Finding the share of Lu replaced by Zr at which LuAu (CsCl type) reaches a chosen density of states near the Fermi level

Problem: at which share of Lu replaced by Zr does the density of states near the Fermi level of LuAu (CsCl type) reach 0.52 states/eV per atom, within 0.01 states/eV per atom? We answer this with PBE calculations in GPAW. Calculations are available only at the following settings: 0, 6.25, 12.5 and 25 %.

The first run, at 12.5 %, gives 0.70 states/eV per atom. So far the value is above the target. A second point at 25 % gives 0.72 states/eV per atom. Wrong direction, then. A run at 6.25 %, on the opposite side, gives 0.58 states/eV per atom. That step went the right way but not far enough, so the next run is at 0 %, further on. It gives 0.52 states/eV per atom. That value lies close enough to the target of 0.52 states/eV per atom, and the search stops after four runs.